# Tuning the volume per atom of Ni3PdGe4 (Pm) by pressure

The question is at what pressure the volume per atom of Ni3PdGe4 (Pm) reaches 14.401 Å³, to within 0.030 Å³. It is answered by calculations with PBE in SIESTA. Worth bearing in mind that runs are limited to 0, 1.5, 3, 4.5 and 6 GPa.

The first run, at 4.5 GPa, gives 14.103 Å³.

Current result too low. Physically, pressure lowers the volume per atom. That points towards 1.5 GPa, which returns 14.405 Å³.

That is within the tolerance of the target, so the search stops here after two runs.